Screening crystals that contain platinum by density

A density of 4.33 g/cm³ is wanted, within 0.30 g/cm³. The candidates are 14 crystals that contain platinum. Each is calculated in turn, with SCAN in VASP 6.6.1.

The table below gives the known mean atomic mass of every candidate.

| candidate | structure | mean atomic mass (u) |
|---|---|---|
| Ti2Pt | antifluorite | 96.9 |
| Al2NiPt | P2_1 | 76.9 |
| CoPt | CsCl type | 127.0 |
| CoPtSi | half-Heusler | 94.0 |
| LiZrPt2 | Heusler | 122.1 |
| AlPt | CsCl type | 111.0 |
| Fe2Ni9Pt | P4/mmm | 69.6 |
| Co2Ni9Pt | P4/mmm | 70.1 |
| K2PtC2 | P-3m1 | 59.5 |
| PtSi | I-4m2 | 111.6 |
| NiPt2Ru | P4/mmm | 137.5 |
| YPtGe | half-Heusler | 118.9 |
| TiAlPt2 | P4/mmm | 116.3 |
| MgIn3Pt2 | R3m | 126.5 |

Earlier results for crystals that contain platinum show that those with a higher mean atomic mass mostly have a higher density. This is used to guide the choice.

1. A first calculation is made for Co2Ni9Pt. It gives 10.71 g/cm³.
2. The result is too high. A lower mean atomic mass is therefore sought. K2PtC2 is chosen (59.5 u), and it gives 4.19 g/cm³.

The target is met by K2PtC2, with 4.19 g/cm³. In all, two runs were made.